## Tuning the minimum direct gap of HfPtSe2S2 (single layer) through the biaxial strain in its plane

Our aim is to find the biaxial strain in its plane at which HfPtSe2S2 (single layer) has a minimum direct gap of 2.49 eV, within 0.01 eV. To this end we carry out a series of PBE0@PBE calculations in GPAW. The crystal structures used here had been relaxed beforehand with r2SCAN. The only settings at which we can run the calculation are 0, +0.8, +1.6 and +3.2 %.

The search opens with a run at 0 %, which gives 2.40 eV.
The first run was made at one end of the range of settings, and its value came out too low. Only settings on one side of it are left to try, so we turn next to +0.8 %, which gives 2.44 eV.
If we draw a straight line through the last two results, it meets the target at roughly +1.80 %. We therefore run at +1.6 %, the closest setting available, and obtain 2.49 eV.
This meets the target of 2.49 eV within the tolerance, which brings the search to an end.